### Tuning the volume per atom of Au (fcc) through the pressure

For Au (fcc), where does the volume per atom hit 16.501 Å³, to within 0.030 Å³, as we vary the pressure? We find out with EAM in LAMMPS. We're limited here, because the only settings available for a run are 0, 2, 4 and 8 GPa.

The first run is at 0 GPa, and it comes out at 16.856 Å³. The value so far is too high, and since pressure lowers the volume per atom, the next setting to try is 2 GPa, which gives 16.673 Å³. From the last two runs, a straight line suggests about 3.9 GPa. So 4 GPa is next, being the nearest we have, and it comes out at 16.497 Å³. So we have hit the target of 16.501 Å³ within the tolerance, and it took three runs in total.